To find a crystal among 13 crystals of space group Cmmm whose mean nearest-neighbour distance equals 2.741 Å within 0.030 Å, we calculated the mean nearest-neighbour distance candidate by candidate using SevenNet-l3i5 in SevenNet 0.13.0.

Each candidate's mean atomic mass was known beforehand and is given in the table below.

```
candidate   mean atomic mass (u)
BaSrHf2O6                   67.8
TiMnO4                      27.8
NbV2W3                     124.4
HfTeO4                      61.7
CsRbFe4As4                  74.1
NbSbO4                      46.4
Ti2VWO8                     38.2
NbW                        138.4
AlWS4                       56.5
Mn2AlB2                     31.7
S                           32.1
AlCu2Ir                     86.6
WMo3                       117.9
```

The choice of candidates was guided by earlier results for crystals of space group Cmmm, in which a higher mean atomic mass mostly goes together with a larger mean nearest-neighbour distance. The initial calculation, for CsRbFe4As4, gives 2.588 Å. This is below the target, so we turned to a crystal with a higher mean atomic mass, namely AlCu2Ir (86.6 u), which gives 2.534 Å. Unexpectedly in light of the rule of thumb, AlCu2Ir brings the value further from the target, implying that more than the mean atomic mass is involved. We then continued the search. As the value lies below the target, the search continued with WMo3, which has a higher mean atomic mass of 117.9 u and gives 2.744 Å. Its value matches the target of 2.741 Å within the tolerance, so this is the crystal that was sought.